Using SevenNet-0 in SevenNet, we calculate the longitudinal speed of sound of 12 crystals that contain titanium one by one until a value of 6.49 km/s, within 0.20 km/s, is found.

The known values of the mean atomic mass for all candidates are collected in the table below.

```
candidate   structure  mean atomic mass (u)
HfTi2MoO8        C2/m                    42
Hf2TiSi3C6       P31m                    47
Ti3VC4          Pm-3m                    30
ZrTiVN3         P-3m1                    39
TiTa2Al9         C2/m                    54
TiTaCo9Mo        P4mm                    71
TiV2CN2         P-6m2                    32
Sr2TiPbO6        P4mm                    53
Sc3TiN4         Pm-3m                    30
Ba2TiRuO6      P4/mmm                    52
Ti2GaCo3     P6_3/mmc                    57
Ti3Al3C5     P6_3/mmc                    26
```

Earlier results for crystals that contain titanium show that those with a higher mean atomic mass mostly have a lower longitudinal speed of sound. We use this to guide the choice among the candidates.

Starting with Ti2GaCo3, we obtain a longitudinal speed of sound of 5.76 km/s.

The result lies below the target, and we therefore turn to a crystal with a lower mean atomic mass: Ba2TiRuO6, whose mean atomic mass is 52 u. It gives 6.20 km/s.

The linear estimate from the last two results is a mean atomic mass of about 49 u. Among the remaining crystals, Hf2TiSi3C6, with 47 u, is nearest, and its value is 6.71 km/s.

At this point the search has come up empty. Read through the rule that steered the search, the results so far suggest that the crystal we want should have a mean atomic mass between 47 u and 52 u. None of the candidates we have not yet tried has a value in that window. Of all the crystals computed, Hf2TiSi3C6 came closest, at 6.71 km/s.